### Finding the shear strain between [1-100] and [0001] that gives ZrHfC2 (R-3m) a chosen mean nearest-neighbour distance

The aim is a mean nearest-neighbour distance of 2.285 Å for ZrHfC2 (R-3m), within 0.002 Å, and the setting to vary is the shear strain between [1-100] and [0001]. Each run is a PBE calculation in VASP 6.6.1. My calculations are limited to the following settings: 0, +1.5, +3 and +4.5 %.

My first calculation is at 0 %. It gives 2.334 Å. My first run used a setting at one end of the range, and the value came out too high. That leaves settings on one side only, so I try +1.5 % next, which gives 2.318 Å. A linear estimate based on the last two runs points to about +4.6 %. At +4.5 %, the nearest available setting, the result is 2.285 Å. That is within the tolerance, so I stop here.